Among 11 films with (100) faces, we look for a minimum direct gap of 1.847 eV. Anything within 0.060 eV will do. The minimum direct gap comes from HSE06 calculations in the unnamed plane-wave code, done for one candidate after another.

From earlier calculations, we have the following values of mean nearest-neighbour distance.

\begin{tabular}{lrrr}
\hline
candidate & crystal structure & film & mean nearest-neighbour distance (Å) \\
\hline
Bi2SO2(100) & Pnnm & 3.8 Å & 2.2301 \\
Zn4BeTe2Se3(100) & Imm2 & 4.0 Å & 2.3727 \\
Cd2SiSnP4(100) & I-4 & 8.6 Å & 2.3624 \\
Ba2HfSe4(100) & I4/mmm & 7.7 Å & 2.7771 \\
AlAgHg2S4(100) & I-42m & 11.5 Å & 2.3297 \\
Zn2GaNO2(100) & Cmc2\_1 & 14.4 Å & 1.9145 \\
Mg2SbN3(100) & Cmc2\_1 & 5.1 Å & 1.9803 \\
LaZnPO(100) & P4/nmm & 8.0 Å & 2.3288 \\
Zn2GeSnAs4(100) & I-4 & 11.5 Å & 2.4508 \\
Ca2SnO4(100) & Pbam & 8.6 Å & 2.1179 \\
Cd3Hg2SeS4(100) & I-4m2 & 6.3 Å & 2.5082 \\
\hline
\end{tabular}

Here a rule from films with (100) faces helps. As the mean nearest-neighbour distance goes up, the minimum direct gap mostly goes down in these crystals. We choose accordingly.

1. We begin with Bi2SO2(100). Its calculated minimum direct gap is 2.590 eV.
2. Above the target, so the next candidate should have a larger mean nearest-neighbour distance. Cd3Hg2SeS4(100), at 2.5082 Å, gives 1.830 eV.

We have found the crystal we were looking for. The search is over.